This section describes a search: at which biaxial strain in the (100) plane does the volume per atom of CoSbS (Pmn2_1) come to 16.4 Å³, within 0.1 Å³? The calculations were done with PBEsol, using CP2K. We can run the calculation at -3, -2, -1 and 0 %, and at no other setting.

The search begins at 0 %, with a result of 17.0 Å³.

The result so far is too high, and stretching a crystal usually gives it more volume. On that basis the search continues with -1 %, which returns 16.8 Å³.

Drawing a straight line through the last two results, we expect the target at about -3.0 %. The nearest setting we can use is -3 %, and it gives 16.4 Å³.

The result lies within the tolerance, which completes the search after three runs.